Finding the pressure that gives CsAu (CsCl type) the wanted band gap

For CsAu (CsCl type), I want to know at which pressure the band gap equals 1.129 eV to within 0.020 eV. I run GPAW 26.7.0 with r2SCAN at a series of settings to find out. My runs are restricted to 0, 2, 4, 6 and 8 GPa.

At 0 GPa I get 1.271 eV.

Since the first value, taken at one end of the available settings, was too high, the remaining candidates all lie on a single side. Next comes 2 GPa, and it gives 1.119 eV. The run at 2 GPa gives 1.119 eV, which meets the target. I needed two runs.